### Lattice parameter a of NbO2 (rutile) as a function of pressure

The aim is to find the pressure at which the lattice parameter a of NbO2 (rutile) reaches 4.9277 Å, within 0.0030 Å. Calculations with PET-OMat-S in UPET are used to answer this. Runs can be carried out at 0, 3, 6, 9 and 12 GPa, and at no other settings.

The search begins at 0 GPa, where the result is 4.9972 Å. It is known that pressure usually shortens the lattice parameters. With the current value too high, the search therefore continues at 3 GPa, where the result is 4.9779 Å.

Drawing a straight line through the two most recent results puts the target near 10.8 GPa. The closest setting that can be used, 12 GPa, yields 4.9284 Å. The result is close enough to the target value of 4.9277 Å, so the search ends after three runs.

Listed in the table that follows are all of the runs discussed above, from first to last.

| pressure (GPa) | a (Å) |
|---|---|
| 0 | 4.9972 |
| 3 | 4.9779 |
| 12 | 4.9284 |